Matching a target density within crystals that contain aluminium

Using PW91 in GPAW 26.7.0, I calculate the density of one candidate at a time, looking among 10 crystals that contain aluminium for a value of 2.905 g/cm³ within 0.100 g/cm³. The table shows the mean atomic mass, which is known for all candidates.

| candidate | structure | mean atomic mass (u) |
|---|---|---|
| AlGaCu2O4 | P-3m1 | 36 |
| AlGa3P4 | Pmm2 | 45 |
| TiAl3 | I4/mmm | 32 |
| AlCd | R-3m | 70 |
| LaAlO3 | cubic perovskite | 43 |
| AlF3 | ReO3 type | 21 |
| ScAlCu2O4 | P-3m1 | 33 |
| AlNiAg | I4mm | 65 |
| Al4SbAs3 | P-43m | 57 |
| GaAlSb2 | P-4m2 | 85 |

Earlier results for crystals that contain aluminium show that those with a higher mean atomic mass mostly have a higher density. I use this to guide the choice.

1. First, AlCd: 5.764 g/cm³.
2. The result is above the target. Next is TiAl3, whose mean atomic mass is lower at 32 u. It gives 3.349 g/cm³.
3. The linear estimate from the last two runs is a mean atomic mass near 25 u. The closest remaining candidate is AlF3, at 21 u. It gives 2.889 g/cm³.

It matches the target of 2.905 g/cm³, and I stop after three runs.